## Screening crystals of space group P-3m1 that contain silicon by shear modulus

Which of 11 crystals of space group P-3m1 that contain silicon has a shear modulus of 110.22 GPa, within 3.00 GPa? The shear modulus was calculated with PET-OMAD-S in UPET, one candidate at a time. The volume per atom of each candidate is known from earlier calculations and listed below.

| candidate | volume per atom (Å³) |
|---|---|
| Ga2PdSi2 | 17.194 |
| Si2Ge | 20.792 |
| Ir3Si2 | 14.023 |
| In2PdSi2 | 20.088 |
| SrAl2Si2 | 22.132 |
| CaAl2Si2 | 20.615 |
| SrSi2Sn2 | 25.592 |
| Tl2PdSi2 | 21.358 |
| Ta4V6SiGe | 14.422 |
| Al2Ru3Si | 12.755 |
| Ta3SiB2 | 13.524 |

Earlier results for crystals of space group P-3m1 that contain silicon show that those with a larger volume per atom mostly have a lower shear modulus. This guides the choice of the next candidate.

A first calculation for In2PdSi2 yields a shear modulus of 14.90 GPa.

That is too low, so a crystal with a smaller volume per atom comes next: Al2Ru3Si, with a volume per atom of 12.755 Å³. It gives 110.72 GPa.

That matches the target of 110.22 GPa, and the search ends with this crystal.